Which of 10 crystals that contain tin has a band gap of 0.27 eV, within 0.04 eV, is determined by calculating the band gap for one candidate at a time with PBEsol in VASP 6.6.1. Each candidate is listed below with its known mean atomic mass.

```
candidate,structure,mean atomic mass (u)
CdAg2SnTe2Se2,Ama2,108
MnTl4SnF12,R-3m,68
LaCeCu2Sn2,P-6m2,107
Zn2Cu2SiSn3P8,C2,56
Na2SnAs2S6,P-3,46
SiSn2Pb,P-4m2,118
Mg2Zn9SnO12,P31m,39
BeAg2SnS4,I-42m,59
ZnSn5BiAsP2,Amm2,100
MgSnSe2,R-3m,75
```

Among crystals that contain tin, a higher mean atomic mass has mostly gone with a smaller band gap in earlier results. The choice of candidate is guided by this.

The first candidate is SiSn2Pb, with a calculated band gap of 0.00 eV.

As the last value lies below the target, LaCeCu2Sn2, with a lower mean atomic mass of 107 u, follows. It yields 0.00 eV.

With the result too low, ZnSn5BiAsP2 is calculated next, as its mean atomic mass of 100 u is lower. The value obtained is 0.00 eV.

A lower mean atomic mass is sought because the last value is too low. The candidate MnTl4SnF12 (68 u) is taken and gives 2.11 eV.

As the last value lies above the target, MgSnSe2, with a higher mean atomic mass of 75 u, follows. It yields 0.28 eV.

This crystal is therefore the one sought, and the search ends after five runs.